### Determination of the strain along [100] under uniaxial stress giving a set mean nearest-neighbour distance for Si3Ge3N8 (C2)

Task: find the strain along [100] under uniaxial stress at which Si3Ge3N8 (C2) has a mean nearest-neighbour distance of 1.778 Å (tolerance 0.001 Å). Method: PBE, in VASP. Given: calculations can be carried out at 0, +1.2, +2.4 and +3.6 % and at no intermediate or further setting.

Starting at 0 %: 1.773 Å. The value so far is too low. Since stretching a crystal usually moves its atoms apart, the next setting is +1.2 %, on the side this indicates. It gives 1.776 Å. Estimate (straight line, last two runs): +2.0 %. Available setting closest to it: +2.4 %, with 1.778 Å. This is close enough to the target, and the search ends here after three runs.